We have 10 films with (101) faces and want one with a band gap of 3.449 eV, give or take 0.100 eV. The band gap is obtained from r2SCAN+D3(BJ)-ATM calculations in the unnamed code, for one candidate after another. The mean nearest-neighbour distance of each candidate is known from earlier calculations and is listed below.

```
candidate,crystal structure,film,mean nearest-neighbour distance (Å)
V5S4(101),I4/m,8.8 Å,2.30
PdPt(101),P4/mmm,9.0 Å,2.72
TiO2(101),I4_1/amd,10.5 Å,1.86
GeO2(101),rutile,12.1 Å,1.82
SrCu2S2(101),I4/mmm,10.7 Å,2.44
ZrSO(101),P4/nmm,9.3 Å,2.27
Cu2Ag3(101),P4/nmm,11.2 Å,2.63
V8Au(101),I4/mmm,11.6 Å,2.46
HfO2(101),P4_2/nmc,11.7 Å,2.06
BiVO4(101),I4_1/a,4.7 Å,1.77
```

We choose with a rule drawn from earlier results for films with (101) faces: a larger mean nearest-neighbour distance mostly means a smaller band gap. Our first choice is ZrSO(101). Its band gap is 1.632 eV. The value is below the target, so we turn to a crystal with a smaller mean nearest-neighbour distance. For TiO2(101), at 1.86 Å, the result is 2.932 eV. Too low. The next candidate, BiVO4(101), has a smaller mean nearest-neighbour distance (1.77 Å) and gives 3.489 eV. The search is therefore over: this crystal meets the requirement.